This search asks at which biaxial strain in the (001) plane the strain normal to the plane of SiSn2Pb (Pmm2) reaches 1.46 %, within 0.10 %. PBE calculations in ABINIT answer it. The data set contains runs at -1.5, -0.75, +0.75 and +1.5 % only.

A first run at +0.75 % returns -0.75 %. The value so far is too low. Since a crystal that is stretched in a plane usually gets thinner across it, the search moves to -0.75 %, which gives 0.75 %. From a linear estimate through the last two points, the target lies near -1.46 %. We take -1.5 %, the nearest setting, and get 1.51 %. The result is close enough to the target, and no further run is needed.